Finding the strain along [110] under uniaxial stress that gives AlCuPt2 (P4/mmm) a target Fermi velocity

The target here is a Fermi velocity of 5.85 ×10⁵ m/s for AlCuPt2 (P4/mmm), accepted within 0.03 ×10⁵ m/s. Runs at different values of the strain along [110] under uniaxial stress are calculated with LDA in VASP until one meets it. Runs are available only at the following settings: -1.5, 0, +1.5 and +3 %.

A first run is made at 0 %. It gives 6.09 ×10⁵ m/s. The value is too high. Since one run alone does not tell which direction lowers it, a second run follows at +3 %, giving 6.45 ×10⁵ m/s. A straight line through the last two runs reaches the target at about -2.0 %. The nearest available setting is -1.5 %, which gives 5.84 ×10⁵ m/s. That is close enough to the target of 5.85 ×10⁵ m/s, and the search stops after three runs.

The runs discussed so far appear below, listed in the order in which they were made.

```
strain (%)  mean Fermi velocity (×10⁵ m/s)
0                                     6.09
3                                     6.45
-1.5                                  5.84
```